Transverse strain of Li5NCl2 (R-3m) and the strain along [1-100] under uniaxial stress required for a given value

Calculations with optB88-vdW in SIESTA are carried out at several values of the strain along [1-100] under uniaxial stress until the transverse strain of Li5NCl2 (R-3m) lies within 0.030 % of 0.162 %. Only the settings -1.5, -0.75, +0.75 and +1.5 % may be used for the runs.

The search begins at -1.5 %, which gives 0.310 %. It is known that a crystal that is stretched in one direction usually shrinks across it. With the current value too high, the appropriate next setting is therefore +0.75 %, giving -0.152 %. From the last two runs, a linear estimate puts the target at about -0.78 %. At -0.75 %, the nearest setting to this, the result is 0.154 %. This falls within the tolerance of the target, so the search ends.

All runs are summarised in the table below, in chronological order.

```
strain (%)  transverse strain (%)
-1.5                        0.310
0.75                       -0.152
-0.75                       0.154
```